For VWC2 (Pmm2), find the share of C replaced by B that gives a lattice parameter a of 2.7807 Å, within 0.0020 Å. Method PBEsol, program GPAW 26.7.0. The settings are limited to 0, 6.25, 12.5 and 25 %.

At 25 % the result is 2.8043 Å. With the first run at an end of the range and its value too high, only one direction is left. Running 6.25 % gives 2.7732 Å.

A straight line through the last two results points to about 10.8 %. 12.5 % is the nearest setting and gives 2.7812 Å. The target of 2.7807 Å is met within tolerance, so the search stops here.